The question is at which share of S replaced by Se the band gap of Na2S (antifluorite) reaches 4.37 eV, within 0.04 eV. I answered it with mBJ calculations in VASP. I took structures that had already been relaxed with PBEsol. Any run would have to use one of 0, 25, 50, 75 and 100 %.

Starting at 25 %, I got 4.79 eV. That is too high. One run doesn't show which way to go, so I made a second one at 0 %. It gives 5.07 eV. That step went the wrong way. So I tried 75 %, on the other side. It gives 4.35 eV. That result meets the target within the tolerance. No further runs are needed. By interpolation between the runs, 4.37 eV falls at about 72.7 %.